To find the shear strain between [11-20] and [1-100] at which the mean nearest-neighbour distance of Al3AsP2 (P3m1) comes to 2.386 Å (within 0.001 Å), I ran GFN1-xTB calculations in tblite. Keep in mind that calculations could only be done for 0, +1.12, +2.25 and +3.38 %.

I began at 0 % and got 2.389 Å.

With the first run at the end of the range already too high, the search could only move one way. Running +1.12 % gave 2.386 Å. That is within tolerance of the target, so the search stops here.